## Finding the biaxial strain in its plane that gives ZrVTe2Se2 (single layer) a chosen mean nearest-neighbour distance

Our task is to find the biaxial strain in its plane that brings the mean nearest-neighbour distance of ZrVTe2Se2 (single layer) to 2.6372 Å, within 0.0006 Å. Each trial is a calculation with PET-OMat-S, run in UPET. Runs can only be made at 0, +0.8, +1.6 and +2.4 %.

We start at +0.8 %. The result is 2.6411 Å. Here the result is too high. Since stretching a crystal usually moves its atoms apart, we can tell where to look rather than guess. The next run uses 0 %, and it yields 2.6370 Å. The run at 0 % gives 2.6370 Å, which is close enough to 2.6372 Å. The search ends after two runs. Between the runs, an interpolation places exactly 2.6372 Å at about +0.039 %.